**The mean nearest-neighbour distance of crystals that contain iridium: looking for a target value**

Out of 12 crystals that contain iridium, I looked for one with a mean nearest-neighbour distance of 2.7241 Å, within 0.0200 Å. Each candidate was calculated in turn using PET-MAD-S 1.6 in UPET.

The mean atomic mass of each candidate is already known and is listed in the table below.

| candidate | structure | mean atomic mass (u) |
|---|---|---|
| PtIrMo6 | P-4m2 | 120.38 |
| LaIr3Pb2 | P6/mmm | 188.33 |
| NbIr3 | Cu3Au type | 167.39 |
| AgIrTe4 | P2_1/c | 135.08 |
| Ti3Cu5IrW | Amm2 | 83.74 |
| CuAgIrRu | P3m1 | 116.18 |
| Ir7Si2Ge2 | P3m1 | 140.63 |
| LiInIr4O8 | F-43m | 72.76 |
| PtIr3 | Imm2 | 192.94 |
| Al3CuIrMo3 | P3m1 | 78.07 |
| IrRu3 | Pmm2 | 123.86 |
| Ni3IrSi3Ge | Pm | 65.65 |

Previous results indicate that, for crystals that contain iridium, those with a higher mean atomic mass tend to have a larger mean nearest-neighbour distance as well. I used this to select the candidates.

I began with LiInIr4O8, which gives 2.0715 Å.

Since the result is too low, I moved to PtIr3, whose mean atomic mass is higher at 192.94 u, and this gives 2.7205 Å.

The result is within the tolerance of the target, which means this is the crystal being looked for. The search took two runs.